# The Drude plasma energy of Ti (hcp) as we varied the biaxial strain in the (0001) plane

What we set out to find was the biaxial strain in the (0001) plane that brought the Drude plasma energy of Ti (hcp) to 3.842 eV within 0.010 eV, using LDA calculations in VASP. The geometries came from an earlier relaxation with PBEsol. Only the settings -3.6, -2.4, -1.2 and 0 % are admissible for the calculations.

At 0 %, the starting point, the calculation gave 3.941 eV. That first run, at the outermost setting, gave a value that was too high. Nothing lay past it, so we went the other way to -1.2 %, and the result was 3.892 eV.

From the last two runs, a linear estimate gave about -2.4 %. We could not run exactly there, so we took -2.4 % and got 3.838 eV. This was close enough to 3.842 eV, so no further runs were needed.